Among 11 crystals of three elements, which one reaches a band gap of 4.60 eV, within 0.10 eV? Candidates are calculated one by one with mBEEF in VASP. All calculations start from structures already relaxed with HSE06+D3.

The mean atomic mass is already known for every candidate, as listed below.

```
candidate  structure  mean atomic mass (u)
WMoSe4            Pm                  99.3
H3SeC4        P2_1/c                  16.3
ZnH6C2        P2_1/c                  10.6
MgAsSe3          R-3                  67.2
V2Pd3S8        P-3m1                  52.1
HgH6C2        P2_1/c                  25.6
MgH6C2        P2_1/c                   6.0
WMoSe4          Amm2                  99.3
Mo4Se7S          R3m                  80.7
WMoSe4         P-6m2                  99.3
FeC5O5          C2/c                  17.8
```

Among crystals of three elements, a higher mean atomic mass mostly goes with a smaller band gap, at least in earlier results. That is a useful guide here. I began with WMoSe4 (P-6m2) and got a band gap of 1.26 eV. Since the result is below the target, I picked FeC5O5, with a lower mean atomic mass of 17.8 u, and got 3.81 eV. Too low. Moving to a lower mean atomic mass, the next candidate is MgH6C2 at 6.0 u, giving 4.62 eV. This crystal matches 4.60 eV within tolerance, which ends the search.